Finding the biaxial strain in the (0001) plane that gives BiSbTe2 (P3m1) the wanted density

Which biaxial strain in the (0001) plane gives BiSbTe2 (P3m1) a density of 7.710 g/cm³, within 0.020 g/cm³? Calculations with PBE+D3(BJ) in VASP will tell us. The runs available to us cover -3.6, -2.4, -1.2 and 0 %, and nothing in between.

We start at -2.4 % and get 7.675 g/cm³.

So far the result is too low. We know that stretching a crystal usually lowers its density. That points us to -3.6 %, which comes out at 7.757 g/cm³.

Here the target, 7.710 g/cm³, is bracketed by -3.6 % and -2.4 %, and there is nothing available in between. Neither result is close enough. -2.4 % comes nearest, at 7.675 g/cm³. Interpolating linearly, the target would sit at roughly -2.9 %.